For Si4GeSnN8 (Pm) I look for the biaxial strain in the (001) plane at which the mean nearest-neighbour distance comes to 1.7688 Å, within 0.0009 Å, using PET-OMat-S calculations in UPET. Keep in mind that the only settings I am able to compute are -3, -2, -1 and 0 %.

The first run, at 0 %, gives 1.7715 Å. The value so far is too high. Since stretching a crystal usually moves its atoms apart, I move to -2 %, which gives 1.7619 Å.

A linear estimate based on the last two runs points to about -0.6 %. At -1 %, the nearest available setting, the result is 1.7672 Å. I end the search without a match. Settings -1 % and 0 % bracket 1.7688 Å, yet both miss it by more than the tolerance. I report -1 %, the closer one, with 1.7672 Å, and note that linear interpolation puts the target near -0.6 %.

All the runs I went through are set out below in the order in which they were done.

| strain (%) | mean nearest-neighbour distance (Å) |
|---|---|
| 0 | 1.7715 |
| -2 | 1.7619 |
| -1 | 1.7672 |